# A prescribed density for Pt4SiGe3 (Pm) and the biaxial strain in the (100) plane required to reach it

The biaxial strain in the (100) plane at which the density of Pt4SiGe3 (Pm) attains 12.46 g/cm³, to within 0.02 g/cm³, is to be determined. For this purpose, calculations are carried out with optB88-vdW using CP2K 2026.2. The settings open to calculation are restricted to 0, +1, +2 and +3 %.

A value of 12.56 g/cm³ results from the first run, at 0 %. Because the current result is too high and stretching a crystal usually lowers its density, the search proceeds to +1 %. The value found there is 12.45 g/cm³. This is within the tolerance, and the search ends. By interpolation between the calculated points, exactly 12.46 g/cm³ would be obtained at about +0.91 %.